### Finding the pressure that gives AlN (wurtzite) the wanted density

I am looking for the pressure at which the density of AlN (wurtzite) comes to 3.320 g/cm³ (within 0.010 g/cm³), using MEAM in LAMMPS. I can only run calculations at the following settings: 0, 5, 10, 15 and 20 GPa.

My first calculation was at 0 GPa. The result is 3.260 g/cm³.

The value so far was too low. Since pressure raises the density, I moved to 5 GPa, on the side this points to, and obtained 3.326 g/cm³. Since this is within the tolerance, no further runs were needed.